### Screening of crystals that contain phosphorus for a target effective electron mass

Of 8 crystals that contain phosphorus, one is sought whose effective electron mass comes to 0.40 mₑ, within 0.01 mₑ. Each candidate is calculated in turn with PBE in GPAW. The following table lists the minimum direct gap for every candidate, taken from earlier calculations.

| candidate | structure | minimum direct gap (eV) |
|---|---|---|
| In2BAsP2 | Imm2 | 0.507 |
| Li3P | P6/mmm | 1.525 |
| Na3Li3P2 | P3m1 | 1.101 |
| Bi4PIO4 | C2/m | 0.439 |
| AlGa3P4 | Cm | 1.452 |
| GaBP2 | P3m1 | 0.869 |
| Tl3PBr6 | Fm-3m | 0.620 |
| Al2In2SbAs2P | Pmm2 | 0.398 |

For crystals that contain phosphorus, earlier results link a larger minimum direct gap to a larger effective electron mass in most cases. The choice of the next candidate follows this trend.

The search starts with In2BAsP2, which gives 0.28 mₑ. Too low, so the search moves to a larger minimum direct gap. The choice is Na3Li3P2, with 1.101 eV, which gives 0.17 mₑ. The result for Na3Li3P2 moved away from the target, against the rule of thumb, so the minimum direct gap is not all that counts. Since the value lies below the target, Li3P is chosen next for its larger minimum direct gap of 1.525 eV. It yields 0.40 mₑ. Its result meets the target of 0.40 mₑ within the tolerance, and the search among the crystals ends.